For NaF (rock salt), the pressure is varied until the minimum direct gap is within 0.020 eV of 11.397 eV. The runs use mBJ in VASP. The crystal structures were relaxed with PBEsol before these calculations. The available settings are limited to 0, 1.5, 3 and 4.5 GPa.

A first run at 0 GPa yields 11.105 eV. Starting from an extreme setting gave a value that is too low. That leaves settings on one side only, and the next run, with 3 GPa, gives 11.334 eV.

The last two runs define a straight line that meets the target at about 3.8 GPa. Running at the nearest available setting, 4.5 GPa, gives 11.445 eV. No setting meets the target. 3 GPa and 4.5 GPa are neighbouring settings whose results bracket 11.397 eV, but neither lies within the tolerance. The closer one is 4.5 GPa, with 11.445 eV. A straight line between the two results reaches 11.397 eV at about 3.9 GPa.